Screening crystals that contain aluminium for a target effective hole mass

To find a crystal among 12 crystals that contain aluminium with an effective hole mass of 1.652 mₑ (within 0.070 mₑ), candidates were calculated one after another at the LDA level using VASP 6.6.1. Structural relaxation preceded these calculations and was done with r2SCAN. Earlier calculations provide the band gap for every candidate, as summarized below.

| candidate | band gap (eV) |
|---|---|
| AlGaIn4N6 (Cm) | 0.649 |
| Mg2AlAgS4 (I-42m) | 2.201 |
| SrTiAl2O6 (P4/mmm) | 0.329 |
| ZnAlAsS (R3m) | 1.108 |
| LuYAl2O6 (Imm2) | 4.388 |
| Al3Ga2InP6 (P3m1) | 1.000 |
| CaMgAlAgS4 (I-4) | 2.013 |
| AlGa4As5 (R3m) | 0.472 |
| Al5GaAs2P4 (Cm) | 1.428 |
| Zn2AlAuTe4 (I-42m) | 0.583 |
| Al2SnPbO6 (R3) | 1.208 |
| Al4GaInAs6 (C222) | 1.053 |

For crystals that contain aluminium, earlier results indicate that the effective hole mass is mostly larger where the band gap is larger. We use this to guide the choice.

1. A first calculation for SrTiAl2O6 gives 0.608 mₑ.
2. As the result is too low, Mg2AlAgS4 was taken next because of its larger band gap, 2.201 eV, and it gives 1.662 mₑ.

Since this lies within the tolerance, this crystal is the one that was looked for, and two runs were needed in all.